### Density across crystals that contain molybdenum: finding a match to the target

Out of 11 crystals that contain molybdenum, which one has a density of 10.5 g/cm³ within 0.4 g/cm³? Candidates are calculated one at a time with PBEsol in VASP 6.6.1 to answer this. The mean atomic mass is already known for every candidate and is listed below.

| candidate | structure | mean atomic mass (u) |
|---|---|---|
| ZrMoTe8 | P422 | 121 |
| AlMoN2 | P3m1 | 38 |
| IrMo | P-3m1 | 144 |
| Fe3Mo3Sn2 | R-3m | 87 |
| ZrHfMo4N6 | C2/m | 61 |
| MoTe2O9 | P4/mmm | 41 |
| ZrHfMoN3 | I4mm | 68 |
| Nb2Mo3 | C2/m | 95 |
| HfMo4CN4 | Imm2 | 63 |
| TaNbMo2 | P4/mmm | 116 |
| W3Mo2 | I4/mmm | 149 |

Earlier results for crystals that contain molybdenum show that those with a higher mean atomic mass mostly have a higher density, which helps guide the choice of the next candidate.

ZrHfMo4N6 was calculated first and gives a density of 9.6 g/cm³. That is too low, so the next candidate should have a mean atomic mass that is higher: ZrHfMoN3, with 68 u. It gives 10.2 g/cm³. Since this meets the target value 10.5 g/cm³, the search is finished.